# The shear modulus of crystals of space group P3m1: locating a match

We look for a crystal with a shear modulus of 16 GPa within 3 GPa among 10 crystals of space group P3m1. Each candidate gets its own PET-OMat-S calculation in UPET 0.3.1. For each candidate, the table gives the mean nearest-neighbour distance known from earlier calculations.

| candidate | mean nearest-neighbour distance (Å) |
|---|---|
| AlGa2InSb4 | 2.72 |
| ZrNb4VN6 | 2.19 |
| Mg3Zn2CdTe6 | 2.75 |
| Ta2Nb2C3N | 2.22 |
| In2Ni2Cu | 2.51 |
| TiCoN2 | 1.92 |
| Mg2SeS | 2.50 |
| InAgSe2 | 2.62 |
| Cu2Ag7Sn3 | 2.84 |
| Nb2Fe8WMo | 2.47 |

Earlier results for crystals of space group P3m1 show that those with a larger mean nearest-neighbour distance mostly have a lower shear modulus. We use this to guide the choice.

1. A first calculation for Cu2Ag7Sn3 yields 7 GPa.
2. Since the value is too low, we choose Mg3Zn2CdTe6, with a smaller mean nearest-neighbour distance of 2.75 Å, and obtain 14 GPa.

That matches the target 16 GPa within the tolerance, and the search stops at this crystal after two runs.